Here we have 9 crystals that contain lead. We want one whose band gap is 2.77 eV, give or take 0.08 eV. The runs use HSE06 in VASP, one candidate at a time. The structures used here come from an earlier relaxation with r2SCAN+rVV10.

The table gives the known mean atomic mass of each candidate.

| candidate | structure | mean atomic mass (u) |
|---|---|---|
| ZnPbSe2 | P-6m2 | 108 |
| TaPb2BiO6 | Pmm2 | 90 |
| HgPbSe2 | P-6m2 | 141 |
| SnPbO2 | Pbcm | 89 |
| PbO | P4/nmm | 112 |
| SrPb3O4 | I4mm | 97 |
| SnPbF4 | P4/nmm | 67 |
| PbIF | P4/nmm | 118 |
| PbS | Cmcm | 120 |

The mean atomic mass helps us here. In earlier results for crystals that contain lead, crystals with a higher mean atomic mass mostly had a smaller band gap. Our first choice is PbS. The calculated band gap is 1.62 eV. The result is too low. A crystal with a lower mean atomic mass should help. We choose SrPb3O4, at 97 u, and get 2.72 eV. So this is the crystal we were looking for.